Among 8 crystals that contain hydrogen, we searched for one with a longitudinal speed of sound of 6.2 km/s, within 0.1 km/s, calculating one candidate at a time with GPAW 26.7.0 at the r2SCAN+D3(BJ) level. The following table lists the mean atomic mass, already known, for each of the candidates.

| candidate | mean atomic mass (u) |
|---|---|
| Na2HF (P4/mmm) | 16 |
| KNaH2 (P4/mmm) | 16 |
| K3NaH4 (Pm-3m) | 18 |
| Na4H3F (Pm-3m) | 14 |
| NaH (rock salt) | 12 |
| Na4HF3 (Pm-3m) | 19 |
| KH (rock salt) | 20 |
| KNa3H4 (Pm-3m) | 14 |

Since earlier results for crystals that contain hydrogen show that a higher mean atomic mass mostly goes with a lower longitudinal speed of sound, the candidates are chosen with this in mind.

A first calculation for KNa3H4 gives 5.6 km/s.

With the result below the target, we turned to NaH, whose mean atomic mass of 12 u is lower, and found 6.2 km/s.

This crystal is therefore the one that was looked for, and the search ends after two runs.